### Selecting from crystals of space group I-42d by minimum direct gap

Our task is to find, among 13 crystals of space group I-42d, a crystal with a minimum direct gap of 4.5 eV, within 0.2 eV. Each candidate is calculated in turn with r2SCAN+D3(BJ), using GPAW 26.7.0. The geometries entering these calculations come from a prior relaxation with r2SCAN.

The mean atomic mass of each candidate is known beforehand and is listed below.

| candidate | mean atomic mass (u) |
|---|---|
| MgGeN2 | 31.2 |
| LiAlS2 | 24.5 |
| GeO2 | 34.9 |
| NaAlS2 | 28.5 |
| CdGeN2 | 53.3 |
| AlAuS2 | 72.0 |
| SnO2 | 50.2 |
| AlAuSe2 | 95.5 |
| GaCuSe2 | 72.8 |
| CO2 | 14.7 |
| AlAgS2 | 49.7 |
| SiO2 | 20.0 |
| InAgSe2 | 95.2 |

Within crystals of space group I-42d, earlier results show that a smaller minimum direct gap is mostly found together with a higher mean atomic mass, and we let this guide the choice. The first candidate is CdGeN2, and the calculation gives a minimum direct gap of 1.2 eV. As the last result is too low, we pick SiO2, whose mean atomic mass of 20.0 u is lower, and find 6.6 eV. A linear estimate from the last two results places the target near a mean atomic mass of 32.9 u. Among those left, MgGeN2 comes closest with 31.2 u, and the calculation gives 3.2 eV. If we draw a straight line through the last two results, the target falls at a mean atomic mass of roughly 26.9 u. The closest remaining candidate is NaAlS2, at 28.5 u, which yields 4.4 eV. Since this is within the tolerance of the target, this crystal is the one we were looking for.